The question was which of 8 crystals of space group Pnma had a band gap of 1.540 eV, within 0.300 eV. It was answered by MS2 calculations in VASP, one candidate after another. All crystal structures came from an earlier relaxation with PBE.

Each candidate's mean atomic mass was known beforehand, as listed here.

```
candidate  mean atomic mass (u)
BaF2                       58.4
GeTe                      100.1
TaS                       106.5
CaF2                       26.0
BiSeCl                    107.8
GdScO3                     50.0
La2TiO5                    50.7
YScO3                      36.4
```

For crystals of space group Pnma, earlier results indicated that the band gap is mostly smaller where the mean atomic mass is higher. This was used to pick candidates. The first candidate was La2TiO5, with a band gap of 3.744 eV. The result was above the target, and the next candidate was chosen with a higher mean atomic mass. This was BaF2 (58.4 u), which gave 7.295 eV. Against expectation from the mean atomic mass, the result for BaF2 moved away from the target. The search continued with other candidates. Since the value was too high, BiSeCl was calculated next, as its mean atomic mass of 107.8 u was higher. The result was 1.718 eV. This crystal satisfied the target within the tolerance, and no further candidates were checked.